Which of 9 crystals that contain scandium has a mean nearest-neighbour distance of 2.33 Å, within 0.01 Å? Candidates are calculated one after another with MACE-MPA-0+D3(BJ) in MACE.

The mean atomic mass, already known for each candidate, is listed below.

| candidate | structure | mean atomic mass (u) |
|---|---|---|
| ScZnGaO4 | Imma | 34.87 |
| Sc3Ga2N5 | C2/m | 34.43 |
| ScBiSO2 | I4mm | 63.60 |
| YSc2AlN4 | I-4m2 | 32.73 |
| YSc2Al2N5 | R3m | 30.28 |
| Sc3Zn2GaO8 | R-3m | 33.10 |
| Sc2GaInSe6 | P-3m1 | 74.83 |
| Sc3InN4 | Pmm2 | 38.21 |
| Y5Sc3In4N12 | I-4m2 | 50.28 |

The choice is guided by a trend seen in earlier results for crystals that contain scandium: the mean atomic mass and the mean nearest-neighbour distance mostly rise together. The first candidate is Sc3Ga2N5, with a mean nearest-neighbour distance of 2.13 Å. Too low. A higher mean atomic mass is chosen next, that of Y5Sc3In4N12 (50.28 u), which yields 2.30 Å. This is too low, so a crystal with a higher mean atomic mass is taken next: ScBiSO2, with 63.60 u. It gives 2.33 Å. The search among the crystals ends here, since this one fulfils the condition.